The question is at which shear strain between [110] and [001] the minimum direct gap of C (diamond) reaches 5.0 eV, within 0.1 eV. I answer it with PBE calculations in Elk. All structures used here had first been relaxed with PBEsol. The protocol allows runs at 0, +1.8, +3.6 and +5.4 % and at no other settings.

Run 1 is at 0 %. It gives 5.6 eV.

+3.6 % is my second choice: the first run sat at one end of the available settings and returned a value that was too high, so the remaining options all lie on one side. The run with +3.6 % gives 5.0 eV.

With this the target is met, and I close the search after two runs.